We look for the pressure that gives ZnSiN2 (Pna2_1) a lattice parameter c of 4.90 Å, within 0.01 Å, using PBEsol calculations in Quantum ESPRESSO. Keep in mind that calculations are possible at 0, 5, 10, 15 and 20 GPa only.

The first run, at 0 GPa, gives 5.03 Å. So far the result is too high, and it is known that pressure usually shortens the lattice parameters. The search therefore continues with 10 GPa and obtains 4.96 Å. The last two runs, joined by a straight line, point to about 18.6 GPa. At 20 GPa, the nearest setting available, the result is 4.90 Å. So the answer is 20 GPa, where the value is 4.90 Å. It took three runs to reach 4.90 Å.